At what strain along [111] under uniaxial stress does the density of LaTiAlSnO6 (F-43m) reach 6.168 g/cm³, within 0.006 g/cm³? Calculations with MACE-MPA-0+D3(BJ) in MACE 0.3.16 answer the question. Runs were possible at a fixed set of values, namely -1, 0, +1 and +2 %.

The search begins at 0 %, which gives 6.202 g/cm³. The result is too high. Basic physics says that stretching a crystal usually lowers its density. This makes +2 % the sensible next setting. It returns 6.086 g/cm³. The last two runs define a straight line. It hits the target at roughly +0.6 %. At +1 %, the nearest setting, the value is 6.172 g/cm³. That is within the tolerance, so the search ends here.